**Choice of pressure for a target c-axis Drude plasma energy in NiAs (NiAs type)**

For NiAs (NiAs type) I look for the pressure that brings the c-axis Drude plasma energy to 6.92 eV within 0.02 eV. The runs are PBEsol calculations done in the unnamed code. The available settings are limited to 0, 5, 10 and 15 GPa. No other settings can be run.

At 0 GPa the result is 6.59 eV. I began at an extreme setting, and the value came out too low. That leaves the settings on a single side, and of these I take 5 GPa next. The result is 6.72 eV. On a straight line through the last two runs the target lies at about 12.7 GPa, so I go to 15 GPa, the nearest setting on offer. It gives 7.03 eV. Drawing a straight line through the two latest results, I expect the target at roughly 11.5 GPa. The nearest setting I can use is 10 GPa. It gives 6.92 eV. This result lies close enough to 6.92 eV, and the search ends after four runs.